Which of 10 crystals that contain lead has a formation energy of −1.94 eV/atom, within 0.07 eV/atom? The formation energy is calculated for one candidate at a time with LDA in the unnamed code.

Earlier calculations provide the volume per atom for every candidate, as shown below.

```
candidate           structure  volume per atom (Å³)
Hf2Sn2Pb3C3               R3m                 20.33
Cs2CdPbBr6               Pmm2                 34.88
TaPbS2               P6_3/mmc                 20.76
Ti2SnPb3O9                 Cm                 12.41
BaHf2PbO6                I4mm                 13.91
TaPb2BiO6                Amm2                 15.93
CaGeSnPb5O2              Amm2                 23.15
TaPb2BiO6                I4/m                 14.41
CsPbCl3      cubic perovskite                 33.79
SnPbSeS                    C2                 25.56
```

Among crystals that contain lead, a larger volume per atom has mostly gone with a higher formation energy in earlier results. The choice of candidates follows this rule.

Calculation begins with Hf2Sn2Pb3C3, whose formation energy is 0.97 eV/atom.

To lower the result, Ti2SnPb3O9, with a smaller volume per atom of 12.41 Å³, is calculated next: −2.31 eV/atom.

The last two results, joined by a straight line, point to a volume per atom near 13.30 Å³. Among those left, BaHf2PbO6 at 13.91 Å³ is closest, and it gives −3.26 eV/atom.

Against the rule of thumb, BaHf2PbO6 lies further from the target, a sign that volume per atom is not all that counts. To raise the result, TaPb2BiO6 (Amm2), with a larger volume per atom of 15.93 Å³, is calculated next: −1.90 eV/atom.

This crystal meets the criterion, and the search concludes after four runs.